### Exercise: adjusting the biaxial strain in the (100) plane to set the mean nearest-neighbour distance of AlIn3AsN3 (Pm)

Using VASP with PBEsol, we search for the biaxial strain in the (100) plane at which the mean nearest-neighbour distance of AlIn3AsN3 (Pm) equals 2.084 Å within 0.001 Å. The set of available settings is limited to -1.2, 0, +1.2 and +2.4 %.

The first run, at 0 %, gives 2.093 Å. Our value is too high. It is known that stretching a crystal usually moves its atoms apart, so the search continues with −1.2 %. This gives 2.084 Å. The target of 2.084 Å is met within the tolerance, and the search ends here.